## Picking a crystal with a set change in volume per atom from point defects in crystals that contain sulfur

The question is which of 11 point defects in crystals that contain sulfur has a change in volume per atom of 1.7 %, within 0.1 %. The change in volume per atom is calculated with HSE06 in the unnamed plane-wave code, one candidate at a time. For each candidate, the distance to the site's neighbours is available from earlier calculations:

```
candidate    crystal structure                      defect  mean distance to neighbours (Å)
CuSbS2                    Pnma   C-doped, cell of 32 atoms                            2.022
Al4SeC2S                   I-4  Sb-doped, cell of 64 atoms                            2.584
SiS2                     I-42d  Ge-doped, cell of 48 atoms                            2.225
BaYCuS3                   Cmcm  Zn-doped, cell of 36 atoms                            2.345
HgS                zinc blende   N-doped, cell of 32 atoms                            2.183
ZnS                     P6_3mc  Te-doped, cell of 48 atoms                            2.557
AlGaCu2S4                I-42m                      10% Zn                            2.346
Cd5S4O                   I-4m2   P-doped, cell of 30 atoms                            2.555
CuAsS                     Pnma  Sn-doped, cell of 48 atoms                            2.593
CdAg2SnSeS3                 Cm  Zn-doped, cell of 32 atoms                            2.417
BeCd3S4                  P-43m  Se-doped, cell of 32 atoms                            2.285
```

Among point defects in crystals that contain sulfur, a larger distance to the site's neighbours mostly goes with a larger change in volume per atom, at least in earlier results. That is a useful guide here.

I began with Ge-doped SiS2 and got a change in volume per atom of 0.6 %.

With the last result too low, AlGaCu2S4 with 10% Zn follows (distance to the site's neighbours 2.346 Å, which is larger), and it gives 1.7 %.

This crystal matches 1.7 % within tolerance, which ends the search.